Search among 14 crystals of space group P-1 for a band gap of 0.80 eV, within 0.10 eV. Each candidate is calculated separately with PBEsol, using VASP.

Previous calculations provide the formation energy of all candidates. They are collected in the following table.

```json
[
  {"candidate": "V2GaInO8", "formation energy (eV/atom)": -2.1229},
  {"candidate": "Sb4S5O5", "formation energy (eV/atom)": -0.4307},
  {"candidate": "KBaNaSnO4", "formation energy (eV/atom)": -1.8471},
  {"candidate": "ZrHfGe2O8", "formation energy (eV/atom)": -2.6034},
  {"candidate": "Zn2NiCuS8", "formation energy (eV/atom)": -0.3436},
  {"candidate": "Nb4S5O5", "formation energy (eV/atom)": -1.5355},
  {"candidate": "V2AlBiO8", "formation energy (eV/atom)": -2.2974},
  {"candidate": "RuP4", "formation energy (eV/atom)": -0.5220},
  {"candidate": "Zn2PHO5", "formation energy (eV/atom)": -1.8235},
  {"candidate": "RbIn2AgBr8", "formation energy (eV/atom)": -0.9970},
  {"candidate": "CrWMo2B16", "formation energy (eV/atom)": -0.2163},
  {"candidate": "Hf2NbVN4", "formation energy (eV/atom)": -1.6099},
  {"candidate": "VCdAsO6", "formation energy (eV/atom)": -1.6793},
  {"candidate": "La3GeI5", "formation energy (eV/atom)": -1.4699}
]
```

The choice is guided by earlier results for crystals of space group P-1: in these, a higher formation energy mostly comes with a smaller band gap. First candidate: CrWMo2B16, with 0.00 eV. To raise the result, RbIn2AgBr8 is taken next, with a lower formation energy of -0.9970 eV/atom. It gives 0.75 eV. This is the crystal that was looked for. The search took two runs.